For AlAs (zinc blende), I searched for the strain along [001] under uniaxial stress that gives a phonon-limited electron mobility at 300 K across the stress of 392.37 cm²/(V s) within 3.00 cm²/(V s), using calculations with PBEsol in Quantum ESPRESSO. The mobility also draws on other calculations: HSE06 bands from VASP, and GGA electron–phonon couplings from Quantum ESPRESSO. My calculations are limited to the settings 0, +1.5, +3 and +4.5 %.

I started at 0 % and got 460.89 cm²/(V s). The starting setting was already at the limit of the range, and the value was too high, so only one direction was left to search. The run with +1.5 % gave 418.18 cm²/(V s). Using the last two runs for a linear estimate, I expected the target at roughly +2.4 %. At +3 %, the closest setting I had, the result was 409.46 cm²/(V s). The last step went the right way but not far enough, so I went further on to +4.5 %. This gave 392.02 cm²/(V s). Since this lies within the tolerance, I took it as the final result and stopped. Between the runs, the value should pass exactly 392.37 cm²/(V s) at about +4.47 %, according to an interpolation.